Searching among films with (110) faces for a chosen surface energy

Here we search among 10 films with (110) faces for a crystal with a surface energy of 2.304 J/m², give or take 0.080 J/m². Each candidate is calculated separately with PBEsol in VASP. The table below lists the mean nearest-neighbour distance of all candidates, taken from calculations done earlier.

| candidate | crystal structure | film | mean nearest-neighbour distance (Å) |
|---|---|---|---|
| GaBi(110) | zinc blende | 11.2 Å | 2.73 |
| LiPb(110) | CsCl type | 5.0 Å | 3.02 |
| FeNi3B2(110) | Fmm2 | 7.2 Å | 2.02 |
| MgO(110) | rock salt | 11.9 Å | 2.05 |
| CoNi2Cu2(110) | I4/mmm | 5.3 Å | 2.42 |
| Ti2TaWN2(110) | P4mm | 4.3 Å | 2.00 |
| SnO2(110) | rutile | 10.1 Å | 2.03 |
| GaCuS2(110) | I-42d | 7.5 Å | 2.22 |
| LaSO(110) | Cmce | 5.4 Å | 2.15 |
| AlAs(110) | zinc blende | 8.0 Å | 2.44 |

A helpful pattern comes from earlier results for films with (110) faces: when the mean nearest-neighbour distance is larger, the surface energy is mostly lower. We use this to decide where to look.

For GaBi(110), the first candidate, the result is 0.425 J/m².

That falls short of the target, so we move to a smaller mean nearest-neighbour distance and calculate FeNi3B2(110) (2.02 Å). The result is 2.759 J/m².

From a linear estimate based on the last two results, the target lies at a mean nearest-neighbour distance of about 2.16 Å. Among those left, LaSO(110) is nearest (2.15 Å) and gives 0.961 J/m².

A linear estimate from the last two results gives a mean nearest-neighbour distance of about 2.05 Å. The closest remaining candidate is MgO(110), at 2.05 Å. The result is 2.355 J/m².

Since this result falls within the tolerance, we have found the crystal that matches 2.304 J/m², after four runs.